The goal was to identify which of 8 crystals that contain sulfur has a maximum zone-centre phonon frequency without LO shift of 270.9 cm⁻¹ to within 4.0 cm⁻¹. For this purpose, the maximum zone-centre phonon frequency without LO shift was calculated with PET-OMAD-S in UPET 0.3.1, one candidate after another.

Values of the mean nearest-neighbour distance for all candidates are available from earlier calculations and are listed below.

| candidate | structure | mean nearest-neighbour distance (Å) |
|---|---|---|
| ZnCd4Se2S3 | Imm2 | 2.4694 |
| Hg4Te2SeS | Cm | 2.4953 |
| TaCu3S4 | P-43m | 2.3159 |
| K3AsS4 | I-42m | 2.5379 |
| LiYS2 | R-3m | 2.6921 |
| Li2In2Te3S | C2 | 2.5536 |
| KInTeS | Pmm2 | 2.7099 |
| ZnCd2Hg2S5 | Cm | 2.4467 |

Earlier results for crystals that contain sulfur link a larger mean nearest-neighbour distance to a lower maximum zone-centre phonon frequency without LO shift in most cases, and this tendency served as a guide in choosing among them. We began with Li2In2Te3S, for which the calculation yields 376.0 cm⁻¹. The value exceeds the target, and we therefore selected KInTeS, whose mean nearest-neighbour distance of 2.7099 Å is larger. Its calculation gives 272.8 cm⁻¹. Its value matches the target of 270.9 cm⁻¹ within the tolerance, so this is the crystal that was sought.